# Adjustment of biaxial strain in the (11-20) plane to obtain a given basal-plane lattice thermal conductivity at 300 K in SiC (P6_3mc)

The search described here concerns the biaxial strain in the (11-20) plane at which the basal-plane lattice thermal conductivity at 300 K of SiC (P6_3mc) attains 408 W/(m K), allowing a deviation of 5 W/(m K). It relies on calculations with PET-OMAD-S+D3(BJ), run in UPET 0.3.1. Calculations can be performed only at the following settings: 0, +0.8, +1.6 and +2.4 %.

A first calculation is carried out at 0 % and returns 468 W/(m K). At the limit of the range the value obtained was higher than required. The search therefore moves inward to +0.8 %, for which the calculation gives 446 W/(m K). Drawing a straight line through the two most recent runs gives an estimate of about +2.18 %. Of the available settings, +2.4 % lies nearest, and the run there gives 361 W/(m K). A straight line fitted to the last two values meets the target at approximately +1.52 %. The run at +1.6 %, the setting closest to this estimate, returns 406 W/(m K). The result is therefore close enough to the target of 408 W/(m K), and the search ends after four runs.

All of the runs are collected below, in the sequence in which they were made.

```
strain (%)  basal-plane lattice thermal conductivity at 300 K (W/(m K))
0                                                                   468
0.8                                                                 446
2.4                                                                 361
1.6                                                                 406
```